Which of 12 crystals that contain zinc reaches a minimum direct gap of 1.50 eV, within 0.10 eV? We compute candidates one by one using HSE06@PBE in GPAW. We take structures that were relaxed beforehand with r2SCAN, not with the method of these calculations.

Known beforehand for all candidates, the mean atomic mass is:

```
candidate     structure  mean atomic mass (u)
Mg2ZnO3           P-6m2                  27.0
Mg3Zn3Se5S           Cm                  58.0
ZnCd3Te4             Pm                 114.1
ZnCd5Te6           P31m                 116.1
ZnCd3S4              Cm                  66.4
ZnCdHgTe3          P3m1                 126.9
Rb4ZnHgCl8           Pm                  63.7
Mg4Zn3O7           C2/m                  29.0
MgZn2CdS4          Amm2                  49.5
Zn2SnF6           P-62m                  40.4
Mg2Zn3CdO6           Cm                  37.8
CaMg2ZnCd2O6         Cm                  39.6
```

Among crystals that contain zinc, a higher mean atomic mass mostly goes with a smaller minimum direct gap, according to earlier results. The search uses this to pick candidates.

We start with ZnCdHgTe3 and get 0.85 eV.

That is too low, so we move to a crystal with a lower mean atomic mass: ZnCd3Te4, at 114.1 u. It gives 1.45 eV.

This crystal is the one the search looks for, so it stops here.